I looked for a crystal among 13 crystals of three elements whose mean nearest-neighbour distance is 2.674 Å to within 0.030 Å, computing one at a time with PBEsol in VASP 6.6.1. Each candidate's mean atomic mass is known in advance:

| candidate | mean atomic mass (u) |
|---|---|
| PtWTe4 (P-3m1) | 148 |
| MnFeNi6 (P4/mmm) | 58 |
| MgZn3F8 (Immm) | 31 |
| Mg3Pd3As4 (P-43m) | 69 |
| In3Au2Pd (Cmmm) | 141 |
| In6Br3N (Fm-3m) | 94 |
| ZrTa3Si4 (Pmmm) | 93 |
| HgMo4Pb (C2/m) | 132 |
| Hf2W3N5 (R-3m) | 98 |
| CsTaO3 (cubic perovskite) | 72 |
| FeCoPd (I4mm) | 74 |
| Na2PdF4 (P2_1/c) | 33 |
| RbScSe2 (R-3m) | 72 |

Earlier results for crystals of three elements show that a higher mean atomic mass mostly goes with a larger mean nearest-neighbour distance, which guides the choice here. First candidate Na2PdF4, result 2.056 Å. Fell short. Next, In6Br3N, whose mean atomic mass is higher at 94 u, gives 2.748 Å. Linear estimate: the target sits at a mean atomic mass near 87 u. Of the remaining candidates, ZrTa3Si4 (93 u) is closest, giving 2.614 Å. The search stops here with no candidate found. Both the data so far and the guiding rule point to a mean atomic mass between 93 u and 94 u. No untried crystal has one in that range. The closest after three runs was the value for ZrTa3Si4, 2.614 Å.